Target: a band gap of 5.013 eV for KI (CsCl type), within 0.010 eV, to be reached by adjusting the biaxial strain in the (001) plane. Runs use G0W0@PBE in VASP 6.6.1. Relaxation was done separately, with PBE, ahead of these calculations. The settings open to us are limited to 0, +1, +2 and +3 %.

Run one is at 0 % and gives 5.253 eV.
First run at an end of the range: too high. Remaining settings all lie on one side, and +1 % is next, with 5.178 eV.
By a straight line through the last two points, the target lies at about +3.2 %. The run at +3 %, the closest setting available, gives 5.016 eV.
Target reached within the tolerance after three runs, so no further runs are needed.